Tuning the density of CuInS2 (I-42d) through the share of S replaced by Te

The question here is at which share of S replaced by Te the density of CuInS2 (I-42d) comes to 6.09 g/cm³, to within 0.06 g/cm³. Calculations with PBEsol in VASP are used to find it. Keep in mind that runs are possible at 0, 25, 50, 75 and 100 % and at no other settings.

Our starting point is 75 %. There the result is 5.90 g/cm³.

This is too low, and a single run does not tell us which way to go, so we make a second run at 100 %. It gives 6.08 g/cm³.

That lies close enough to the target of 6.09 g/cm³, and the search is complete after two runs.